We have 11 films that contain gallium and want the one with an ionisation energy of 5.0 eV, allowing 0.1 eV. The ionisation energy is calculated with r2SCAN in the unnamed plane-wave code for one candidate at a time.

The following table shows the mean nearest-neighbour distance for all candidates, known from earlier calculations.

| candidate | crystal structure | film | mean nearest-neighbour distance (Å) |
|---|---|---|---|
| Al3GaO6(11-20) | R-3 | 9.8 Å | 1.799 |
| TaGaO4(001) | P2/c | 12.4 Å | 1.902 |
| AlGaO3(010) | Cc | 5.6 Å | 1.714 |
| AlGaBi2(11-20) | P3m1 | 8.9 Å | 2.729 |
| Ga2GeTe(110) | I-42d | 4.2 Å | 2.481 |
| AlGaAsN(11-20) | P3m1 | 5.3 Å | 2.009 |
| Sc4AlGaN6(010) | C2/m | 13.8 Å | 2.102 |
| GaInBiAs(11-20) | R3m | 13.2 Å | 2.567 |
| ScGaN2(10-10) | R-3m | 5.4 Å | 1.926 |
| GaIn4P5(11-20) | R3m | 8.2 Å | 2.472 |
| Ga2In3As3P2(11-20) | R3m | 8.2 Å | 2.467 |

We pick candidates with one trend in mind. In earlier results for films that contain gallium, a larger mean nearest-neighbour distance mostly came with a lower ionisation energy.

1. For Al3GaO6(11-20), our first candidate, the calculation gives 8.1 eV.
2. Too high. Next is GaInBiAs(11-20), whose mean nearest-neighbour distance is larger, at 2.567 Å. Its result is 4.6 eV.
3. A linear estimate gives a mean nearest-neighbour distance of about 2.479 Å for the target. The nearest remaining candidate is Ga2GeTe(110) (2.481 Å), which gives 5.3 eV.

This is where the search stops without a match. Going by the results so far and the rule we used to pick candidates, the crystal we want should have a mean nearest-neighbour distance between 2.481 Å and 2.567 Å. None of the untried candidates falls in that window. The closest we got was Ga2GeTe(110), with 5.3 eV.